To find which of 13 crystals that contain aluminium reaches a volume per atom of 25.73 Å³ within 0.80 Å³, the candidates are calculated in turn with PBEsol in VASP 6.6.1.

The search is guided by the mean atomic mass, which is known for each candidate and listed here.

| candidate | structure | mean atomic mass (u) |
|---|---|---|
| YScAlN3 | P3m1 | 33.8 |
| TaAlGe2O6 | Fm-3m | 44.9 |
| MgZrAlIr | F-43m | 83.7 |
| AlIn2Sb3 | I-4m2 | 103.7 |
| Al2Ga4As3P3 | P3m1 | 54.2 |
| AlGa2In3As6 | P1 | 80.0 |
| AlGaIn6N8 | Pm | 56.1 |
| Ti4Al2CO | P-3m1 | 34.2 |
| Al2Ga5InSb8 | Cm | 93.2 |
| Al3In2BN6 | Cm | 33.8 |
| AlGa3In4P8 | P3m1 | 59.0 |
| GaAlP2 | P-4m2 | 39.7 |
| Al2GaIn3Sb6 | P31m | 99.9 |

Earlier results for crystals that contain aluminium show that those with a higher mean atomic mass mostly have a larger volume per atom. The next candidate is chosen with this in mind.

The first candidate is Al2Ga5InSb8, with a calculated volume per atom of 29.46 Å³.

Since the value is too high, a candidate with a lower mean atomic mass is chosen next. This is AlGa2In3As6, whose mean atomic mass is 80.0 u, and its result is 25.34 Å³.

This value matches 25.73 Å³ within the tolerance, so this crystal is the one that was looked for.